Finding the strain along [0001] under uniaxial stress that gives Cd6TeSe5 (R3) a desired minimum direct gap

At which strain along [0001] under uniaxial stress does the minimum direct gap of Cd6TeSe5 (R3) come to 1.01 eV, within 0.01 eV? We settle this by calculations with r2SCAN+D3(BJ) in VASP 6.6.1. These calculations start from structures previously relaxed with PBEsol. Calculations are available only at the following settings: 0, +1, +2 and +3 %.

We begin at +1 % and obtain 1.05 eV. The value is above the target, but a single run does not show the direction, so we try +3 % next and obtain 0.96 eV. A linear estimate from the last two points puts the target near +1.9 %, so we run at +2 %, the closest setting, and obtain 1.01 eV. That is close enough to the target of 1.01 eV, and the search stops.